### Finding the pressure that sets the volume per atom of AlB5N6 (P-6m2)

We wish to know the pressure at which the volume per atom of AlB5N6 (P-6m2) comes to 9.7 Å³, give or take 0.1 Å³. Calculations with CHGNet 0.3.0+D3(BJ), carried out in the chgnet package, will settle the question. It should be borne in mind that the computations are limited to 0, 0.5, 1 and 2 GPa.

The first run, at 0 GPa, gives 9.9 Å³.

It is known that pressure lowers the volume per atom. With the present result too high, that points us towards 0.5 GPa, and the calculation there gives 9.7 Å³. This meets the target of 9.7 Å³ within the tolerance, and the search ends after two runs.